**Finding the strain along [100] under uniaxial stress that gives Ti4Ni4Si3Ge (Pm) a chosen volume per atom**

Using PBEsol in VASP, we look for the strain along [100] under uniaxial stress that brings the volume per atom of Ti4Ni4Si3Ge (Pm) to 13.044 Å³, within 0.006 Å³. Runs are available at -1, -0.5, 0, +0.5 and +1 % and at no other setting, so the answer must be one of these.

At 0 %, our first run yields 12.985 Å³. The last value is too low, and stretching a crystal usually gives it more volume. So we step to +0.5 %, where the calculation returns 13.015 Å³. The last two runs, joined by a straight line, put the target at about +0.98 %. We take +1 % as the nearest setting and find 13.044 Å³. We are now within the tolerance, so no further run is needed. The search takes three runs in total.